Which biaxial strain in the (0001) plane gives Ta2NbN3 (R32) a volume per atom of 10.844 Å³, allowing 0.030 Å³? The answer comes from calculations with PBEsol, run in VASP 6.6.1. Runs can only be done at 0, +1.2, +2.4 and +3.6 %. Nothing in between is available.

At 0 %, the first calculation yields 10.651 Å³.

The value so far is too low. Since stretching a crystal usually gives it more volume, the next run moves to +2.4 %, which gives 11.077 Å³.

A straight line through the two latest runs crosses the target at about +1.1 %. The run at +1.2 %, nearest to this, gives 10.862 Å³.

This lies within the tolerance, and the search ends.